The candidates are 12 crystals of space group C2/c that contain oxygen. The goal is a minimum direct gap of 2.26 eV, within 0.10 eV. Each candidate is calculated separately with PBE in VASP 6.6.1.

Earlier calculations give the mean nearest-neighbour distance for every candidate. They are listed below.

```
candidate  mean nearest-neighbour distance (Å)
MgSiO3                                   1.710
Ag2PbO2                                  2.140
KBiO2                                    2.273
AgBiO2                                   2.246
NaAlSi2O6                                1.730
GeO2                                     1.751
TaNbAg2O6                                2.048
HfSi2O6                                  1.674
NaBiO2                                   2.219
YTaO4                                    1.976
Ga2Ge2O7                                 1.779
ZnP2O6                                   1.584
```

Earlier results cover crystals of space group C2/c that contain oxygen. They show that a larger mean nearest-neighbour distance mostly comes with a smaller minimum direct gap. The workflow uses this to pick candidates.

The first calculation is for KBiO2. The minimum direct gap is 1.87 eV. This result is too low. The next candidate therefore has a smaller mean nearest-neighbour distance. It is NaBiO2, with a mean nearest-neighbour distance of 2.219 Å. Its result is 1.18 eV. The rule of thumb fails for NaBiO2, whose result moved away from the target. This shows that the mean nearest-neighbour distance does not explain everything. The search proceeds. Since the value is too low, the next crystal needs a smaller mean nearest-neighbour distance. TaNbAg2O6 has a mean nearest-neighbour distance of 2.048 Å. Its calculated value is 2.21 eV. The target of 2.26 eV is met by this crystal. The search stops after three runs.